The question here is which biaxial strain in the (0001) plane brings the strain normal to the plane of WMoS4 (P-6m2) to 1.39 %, within 0.10 %. We answer it with LDA calculations in Quantum ESPRESSO. Runs are possible at -3, -1.5, +1.5 and +3 %, and at no other settings.

At +3 %, the first calculation comes out at -1.18 %. The value so far is too low. Since a crystal that is stretched in a plane usually gets thinner across it, the next setting to try is +1.5 %, which gives -0.59 %.

On a straight line through the last two points, the target sits at about -3.5 %. The closest setting available is -3 %, with a result of 1.32 %. That is close enough, and the search ends.